## Finding a crystal with a set maximum zone-centre phonon frequency without LO shift among crystals of space group P-4m2

Goal: find among 9 crystals of space group P-4m2 a crystal whose maximum zone-centre phonon frequency without LO shift is 290.5 cm⁻¹, within 20.0 cm⁻¹. Each candidate was calculated separately with PBE+D4 in CP2K. The mean nearest-neighbour distance of each candidate was already known from earlier calculations and is listed below.

\begin{tabular}{lr}
\hline
candidate & mean nearest-neighbour distance (Å) \\
\hline
GaAlP2 & 2.356 \\
In2SbP & 2.657 \\
CuHgBr2 & 2.832 \\
GaAlAs2 & 2.455 \\
B2SbAs & 2.143 \\
HgZnTe2 & 2.709 \\
In4SbAsP2 & 2.624 \\
GaAlSb2 & 2.663 \\
GaAlN2 & 1.907 \\
\hline
\end{tabular}

We used a trend from earlier results for crystals of space group P-4m2: those with a larger mean nearest-neighbour distance mostly have a lower maximum zone-centre phonon frequency without LO shift.

The first candidate was GaAlAs2, and its maximum zone-centre phonon frequency without LO shift came out as 374.3 cm⁻¹.

Since the result was too high, we chose In4SbAsP2, with a larger mean nearest-neighbour distance (2.624 Å). Its result was 305.1 cm⁻¹.

So this was the crystal in question, found after two runs.